### Selecting from crystals that contain chromium by density

Among 14 crystals that contain chromium, one with a density of 8.41 g/cm³ is sought. The tolerance is 0.20 g/cm³. Candidates are calculated one after another with MACE-MPA-0 in MACE.

The following table gives the mean atomic mass of each candidate, known beforehand.

```
candidate          mean atomic mass (u)
Zr3Ta2CrC6 (P3m1)                  63.3
TiCrCuS4 (Imma)                    41.7
VCrCN (P4/mmm)                     32.2
VCrNi8 (P4/m)                      57.2
Cr3ReSi4 (R3)                      56.8
LaCr2BO6 (R32)                     35.0
Nb2CrSi6 (C222)                    45.1
CrCo2Si (Heusler)                  49.5
ZrNbCrN3 (Imm2)                    46.4
VCrSe4 (Imma)                      69.8
HfNbCrN3 (I4mm)                    60.9
TaCrWN3 (P3m1)                     76.5
ZrCr2MoN4 (P-3m1)                  43.4
CrMoB2 (I4_1md)                    42.4
```

Among crystals that contain chromium, a higher mean atomic mass mostly goes with a higher density. The search uses this to pick candidates.

Zr3Ta2CrC6 is calculated first. It gives 9.04 g/cm³. This result is too high. A crystal with a lower mean atomic mass is therefore next. This is HfNbCrN3, with a mean atomic mass of 60.9 u. It gives 9.42 g/cm³. Contrary to the rule of thumb, HfNbCrN3 moved the result away from the target. Other factors besides the mean atomic mass play a part. The search goes on from here. As the value exceeds the target, the next candidate should have a lower mean atomic mass. This is Cr3ReSi4, at 56.8 u, which gives 7.28 g/cm³. By a straight line through the last two points, the target lies near a mean atomic mass of 59.0 u. Of the candidates left, VCrNi8 is closest, with 57.2 u. It yields 8.53 g/cm³. The target of 8.41 g/cm³ is reached within the tolerance. This crystal is the answer, found after four runs.